The question addressed here is which of 10 crystals of space group R3 has an effective hole mass of 0.406 mₑ, within 0.090 mₑ. The effective hole mass is calculated with r2SCAN in the unnamed plane-wave code, one candidate at a time.

The following table lists the minimum direct gap of the candidates, taken from earlier calculations.

| candidate | minimum direct gap (eV) |
|---|---|
| LiTa2AgS6 | 1.248 |
| Zn6Se5S | 2.018 |
| Si13Ge | 1.670 |
| ScAlIn2O6 | 3.680 |
| TiZn2GeO6 | 3.329 |
| LuGa3O6 | 3.766 |
| AlGa2InO6 | 3.520 |
| HfCd2SnO6 | 2.596 |
| Al3InO6 | 4.572 |
| ScAlGa2O6 | 4.882 |

Within crystals of space group R3, earlier results show a larger effective hole mass mostly accompanying a larger minimum direct gap, which guides the selection. Starting with Si13Ge, the calculation gives an effective hole mass of 0.213 mₑ. This is too low, so a crystal with a larger minimum direct gap is taken next: HfCd2SnO6, whose minimum direct gap is 2.596 eV. It gives 2.509 mₑ. A straight line through the last two results puts the target at a minimum direct gap of about 1.748 eV. Of those left, Zn6Se5S comes nearest (2.018 eV), and it gives 0.364 mₑ. The search is complete, since this crystal meets the target, 0.406 mₑ.